This section determines the biaxial strain in the (010) plane at which the band gap of Nb2B2SO7 (Cm) reaches 1.273 eV, within 0.004 eV. The question is answered by calculations with revTPSS in VASP. The calculations rest on crystal structures obtained beforehand by relaxation with PBEsol. For this purpose, computations are limited to the values -3, -2, -1 and 0 %.

At 0 %, the first run produces a value of 1.190 eV.

A result below the target at the outermost setting leaves only one direction open for the search. The calculation proceeds to -2 %, which gives 1.250 eV.

A straight line through the last two runs reaches the target at about -2.8 %. The nearest available setting is -3 %, which gives 1.276 eV.

With this result the target of 1.273 eV is met within the tolerance, and the search is complete.

All of the runs are collected below, in the sequence in which they were made.

<table>
<tr><th>strain (%)</th><th>band gap (eV)</th></tr>
<tr><td>0</td><td>1.190</td></tr>
<tr><td>-2</td><td>1.250</td></tr>
<tr><td>-3</td><td>1.276</td></tr>
</table>